## Searching among crystals that contain aluminium for a chosen formation energy

Which of 13 crystals that contain aluminium comes to a formation energy of -1.309 eV/atom, within 0.040 eV/atom, is found by calculating the candidates one after another with PET-OMat-S in UPET.

For each of the candidates, the mean nearest-neighbour distance is known from previous calculations:

```
candidate    structure  mean nearest-neighbour distance (Å)
LiAl2Ni        Heusler                               2.5438
AlGa4As5           I-4                               2.4865
AlGa3PN3            Cm                               2.0292
AlGa5Sb6          C222                               2.6916
Mg2AlCuSe4       I-42m                               2.4702
Al2GaAs2P         P3m1                               2.4337
YAlN2             P3m1                               2.0138
AlGaIn2SeS5         P1                               2.4707
HfTaAl3C4        P-6m2                               2.0799
Sc3AlIn2N6        P31m                               2.0376
AlIn3Sb3As          Pm                               2.7218
Al3AgPtRh         P4mm                               2.6469
AlIn2SbAs2        Imm2                               2.6353
```

The choice of candidates is guided by what earlier results show for crystals that contain aluminium: a larger mean nearest-neighbour distance usually comes with a higher formation energy.

We start with Mg2AlCuSe4. Its formation energy is -0.927 eV/atom. To bring the value down toward the target, we take HfTaAl3C4, with a smaller mean nearest-neighbour distance of 2.0799 Å. Its result is -0.426 eV/atom. Against expectation, the result for HfTaAl3C4 is further from the target than before. The mean nearest-neighbour distance is only part of the story, and the search proceeds. To bring the value down toward the target, we take YAlN2, with a smaller mean nearest-neighbour distance of 2.0138 Å. Its result is -1.296 eV/atom. That result lies within the tolerance, which makes this crystal the one being sought. The search ends after three runs.